Searching single layers for a target density of states near the Fermi level

The aim is to find, among 12 single layers, one with a density of states near the Fermi level of 0.73 states/eV per atom (tolerance 0.03 states/eV per atom). Candidates are calculated one by one using PW91 in GPAW 26.7.0.

Earlier calculations give the following values of mean nearest-neighbour distance for the candidates:

```
candidate  mean nearest-neighbour distance (Å)
ReSeS                                   2.4499
NiSBr                                   2.3069
VWSe4                                   2.5206
Ti2Te3S                                 2.6072
NbWSe4                                  2.5791
HfBiCl                                  2.7944
NbSeO                                   2.2688
NbTeO                                   2.3470
NbSO                                    2.2220
TaWSe4                                  2.5809
V2Te3S                                  2.5309
SnTeSe                                  2.8946
```

Among single layers, a larger mean nearest-neighbour distance has mostly gone with a lower density of states near the Fermi level in earlier results. The search used this as a guide.

First candidate: NbSO, 1.21 states/eV per atom. To bring the value down, a candidate with a larger mean nearest-neighbour distance is needed. NbWSe4, whose mean nearest-neighbour distance is 2.5791 Å, gives 0.60 states/eV per atom. Taking the last two results as points on a straight line places the target at a mean nearest-neighbour distance near 2.5030 Å. With 2.5206 Å, VWSe4 is the nearest remaining candidate. It gives 0.65 states/eV per atom. Draw a straight line through the last two results. It reaches the target near a mean nearest-neighbour distance of 2.4270 Å. The closest remaining candidate is ReSeS (2.4499 Å), and it gives 0.75 states/eV per atom. The search ends with this crystal, whose result is within the tolerance.